This search looks for the biaxial strain in the (001) plane at which the volume per atom of CuSe (Cmcm) comes to 19.931 Å³, to within 0.040 Å³. vdW-DF-C09 calculations, run in SIESTA 5.4.2. The grid of settings is fixed at -1.6, -0.8, 0, +0.8 and +1.6 %, so every run has to use one of these.

Starting at −1.6 %: 19.090 Å³. Current result: too low. Because stretching a crystal usually gives it more volume, 0 % is the setting to try next. The run gives 19.516 Å³. Drawing a line through the last two results gives about +1.56 %. At +1.6 % the result is 19.937 Å³. This result is close enough to 19.931 Å³, and the search ends.